Adjustment of biaxial strain in the (0001) plane to set the density of TaSiC2 (P6_3mc)

The density of TaSiC2 (P6_3mc) was to be brought to 7.60 g/cm³, within 0.02 g/cm³, by choice of the biaxial strain in the (0001) plane. The runs used PBEsol in GPAW. The set of settings was fixed in advance at 0, +1.2, +2.4 and +3.6 %, so runs could be made at these values only.

At 0 %, the first run gave 7.93 g/cm³. The next setting, +2.4 %, was chosen on the side indicated by the fact that stretching a crystal usually lowers its density, as the value so far was too high. It gave 7.70 g/cm³. A straight line through the last two runs reached the target at about +3.4 %. The nearest setting available, +3.6 %, gave 7.60 g/cm³. The value lay within the tolerance, which ended the search.